**Solution: choosing the biaxial strain in the (001) plane that gives AgMo (P4/mmm) its wanted Fermi velocity**

Sought is the biaxial strain in the (001) plane that brings the Fermi velocity of AgMo (P4/mmm) to 6.00 ×10⁵ m/s, to within 0.01 ×10⁵ m/s, as calculated with LDA in Elk 10.4.9. The crystal structures were relaxed beforehand with another method, PBEsol. Only the following settings are available: -1.2, 0, +1.2 and +2.4 %.

To begin, 0 % is tried, giving 5.97 ×10⁵ m/s. One run cannot tell which way raises the value, so the next is at +1.2 %. It gives 5.90 ×10⁵ m/s. Wrong direction: the value moved away from the target, so −1.2 % is tried on the other side and gives 6.02 ×10⁵ m/s. The target of 6.00 ×10⁵ m/s lies between the results for −1.2 % and 0 %, which are neighbouring settings, but neither result is within the tolerance. The closest is −1.2 %, with 6.02 ×10⁵ m/s. A straight line between the two results reaches the target at about −0.7 %.